Calculations with vdW-DF-cx in SIESTA 5.4.2 are used to find, among 9 crystals of space group P4mm, one whose density of states near the Fermi level is 0.41 states/eV per atom within 0.02 states/eV per atom. Candidates are taken one at a time. All crystal structures were relaxed beforehand with PBE.

Known values of mean atomic mass for the candidates are as follows.

```
candidate,mean atomic mass (u)
ZrHfPt6B,161.22
TiAlCoNi,48.12
TiAlCoAg,60.41
TiAlCoIr,81.50
ZrHfIr6B,159.32
Zn2GeSbP,71.22
ZrHfCo6B,70.46
ZrHfNi6B,70.30
ZrHfCu6B,73.53
```

The choice is guided by earlier results for crystals of space group P4mm: within that group, those with a higher mean atomic mass mostly show a lower density of states near the Fermi level. For ZrHfCo6B, the first candidate, the density of states near the Fermi level comes out at 0.81 states/eV per atom. This is too high, so the next candidate has a higher mean atomic mass: ZrHfIr6B, with 159.32 u. It gives 0.40 states/eV per atom. This is the crystal sought, as its value is close enough to 0.41 states/eV per atom.